I want the pressure at which MgO (rock salt) has a density of 3.60 g/cm³, to within 0.01 g/cm³. The runs are PBEsol calculations in Quantum ESPRESSO. My calculations are restricted to 0, 1.5, 3 and 4.5 GPa, so the answer has to come from those runs.

At 0 GPa the first run gives 3.57 g/cm³. Pressure raises the density. With the current value too low, that points me to 3 GPa, and the run there gives 3.64 g/cm³. Taking the last two points as a straight line puts the target at roughly 1.3 GPa, so I go to 1.5 GPa, the nearest setting. It gives 3.60 g/cm³. Close enough to 3.60 g/cm³. I stop the search after three runs.